The task is to find which of 15 crystals that contain germanium has a volume per atom of 11.99 Å³, within 0.50 Å³. The volume per atom is calculated for one candidate at a time with revPBE in the unnamed code.

For every candidate, the mean atomic mass is known beforehand and given below.

| candidate | mean atomic mass (u) |
|---|---|
| Si2Ge3Sn (Cc) | 65.5 |
| Ti3Ni3SiGe2 (P-62m) | 54.8 |
| SiGe4SnN8 (R3m) | 39.2 |
| Ti3W3SiGe2 (P-62m) | 96.5 |
| Si2Ge3Sn (Cm) | 65.5 |
| HfGe5N8 (Pm) | 46.7 |
| NiPdSiGe (Pmn2_1) | 66.5 |
| ZnGeN2 (Pna2_1) | 41.5 |
| Si2Ge3Sn (Imm2) | 65.5 |
| Ti3Co3SiGe2 (P-62m) | 54.9 |
| Ti3Mo3SiGe2 (P-62m) | 67.2 |
| Zr4Co7Ge6 (Im-3m) | 71.4 |
| SiGe5N8 (Pm) | 35.9 |
| Ge5SnN8 (Pm) | 42.4 |
| ZnGeN2 (P3m1) | 41.5 |

For crystals that contain germanium, earlier results suggest that the volume per atom is mostly larger when the mean atomic mass is higher. The choice of candidates follows this trend.

The first candidate is Ti3Co3SiGe2, and its volume per atom comes out as 13.70 Å³. That is too high, so the next candidate has a lower mean atomic mass: Ti3Ni3SiGe2, with 54.8 u. It gives 13.96 Å³. Against the rule of thumb, Ti3Ni3SiGe2 takes us further from the target. Clearly other factors matter besides the mean atomic mass, so the search continues. Since the value is too high, we pick HfGe5N8, whose mean atomic mass is lower at 46.7 u. The calculation gives 13.70 Å³. The target lies below this result, so the search continues with ZnGeN2 (Pna2_1), which has a lower mean atomic mass of 41.5 u. It yields 11.95 Å³. Since this matches 11.99 Å³ within the tolerance, the search ends with this crystal.